# Biaxial strain in the (0001) plane needed for a chosen mean nearest-neighbour distance in ScBiO3 (R3c)

We look for the biaxial strain in the (0001) plane at which ScBiO3 (R3c) has a mean nearest-neighbour distance of 2.098 Å. A deviation of up to 0.001 Å is accepted. Each run is a PBEsol calculation with ABINIT. Runs can be done at -1.5, -1, -0.5 and 0 % and nowhere else. Any answer has to come from one of these settings.

At 0 %, the first calculation gives 2.105 Å. So far the result is too high. From physics, stretching a crystal usually moves its atoms apart. The next setting is chosen on the side this points to. −0.5 % gives 2.101 Å. A straight line through the last two points hits the target near −0.88 %. Running at −1 %, the closest setting, gives 2.098 Å. That is close enough to 2.098 Å. We stop after three runs.